### V2C (CdI2 type): setting the lattice parameter a by changing the share of V replaced by Mo

This search looks for the share of V replaced by Mo at which the lattice parameter a of V2C (CdI2 type) comes to 2.9890 Å, within 0.0090 Å. Each run uses PET-OMat-S in UPET 0.3.1. Only the values 0, 25, 50, 87.5 and 100 % can be sampled in the calculations.

A first run at 87.5 % yields 3.0471 Å. Too high so far. To find the direction, a second run is made at 100 %, giving 3.0654 Å.

The last two runs, joined by a straight line, point to about 48 %. At 50 %, the nearest available setting, the result is 2.9872 Å. This meets the target of 2.9890 Å within the tolerance. The search ends.